**Solution: choosing one of the crystals that contain magnesium by its effective electron mass**

The task is to pick from 10 crystals that contain magnesium one whose effective electron mass is 0.427 mₑ, to within 0.010 mₑ. I run GLLB-SC calculations in GPAW for one candidate after another. Before these calculations, I relaxed the crystal structures with PBE.

Here is the minimum direct gap of each candidate as known from earlier calculations.

```
candidate,minimum direct gap (eV)
MgZnSe2 (P3m1),2.78
Mg3Zn3TeSe3S2 (P31m),2.86
Mg2Hg2TeSe3 (Cm),1.03
Mg4Te2SeS (Pm),3.43
MgCu2O4 (I4_1/a),1.27
Ba2MgBr6 (P-3m1),6.30
MgZnCd2Te4 (I-4),2.03
MgZn2Hg3S6 (P3m1),1.15
Mg3Zn2O5 (C2/m),4.84
CaMg2Sb2 (P-3m1),2.50
```

Earlier results for crystals that contain magnesium show that those with a larger minimum direct gap mostly have a larger effective electron mass. I use this to choose the next candidate.

1. For Ba2MgBr6, my first candidate, I obtain 0.458 mₑ.
2. The result is above the target. Next I try Mg4Te2SeS, whose minimum direct gap is smaller (3.43 eV), and obtain 0.265 mₑ.
3. The result is below the target. Next I try Mg3Zn2O5, whose minimum direct gap is larger (4.84 eV), and obtain 0.345 mₑ.

Result of the search: none. With the rule I applied and the values obtained in three runs, the wanted minimum direct gap should be between 4.84 eV and 6.30 eV. I checked the untried candidates, and none of them has a minimum direct gap in that range. The nearest of the computed results belongs to Ba2MgBr6, at 0.458 mₑ.